The aim is to find, among 12 crystals that contain arsenic, a crystal whose effective hole mass is 3.44 mₑ to within 0.01 mₑ. Each candidate is calculated in turn with PBE using SIESTA. These calculations start from structures that had already been relaxed with PBEsol.

The candidates and their minimum direct gaps, as obtained in earlier calculations, are as follows:

```
candidate           minimum direct gap (eV)
Al3In2As3P2 (R3m)                     1.109
Al7AsP6 (Cm)                          1.774
Al2InSb2As (Imm2)                     0.902
Al3Ga2As4P (I-4m2)                    1.325
Al2Ga4As3P3 (Pm)                      1.364
Al6Sb5As (Pm)                         0.803
Ga6SbAsP4 (Cm)                        0.879
Al4SbAs3 (R3m)                        0.913
LiScAs2O7 (C2)                        3.669
AlGa2As3 (I-4m2)                      0.912
Al2Ga3AsP4 (Cm)                       1.899
Al3In2As4P (Imm2)                     1.252
```

Earlier results for crystals that contain arsenic show that those with a larger minimum direct gap mostly have a larger effective hole mass, which helps guide the choice of the next candidate.

The first candidate is Al2Ga4As3P3, and its effective hole mass comes out at 0.19 mₑ. As the result lies below the target, the search continues with LiScAs2O7, where the minimum direct gap is larger at 3.669 eV, and obtains 3.44 mₑ. Since this meets the target value 3.44 mₑ, the search is finished.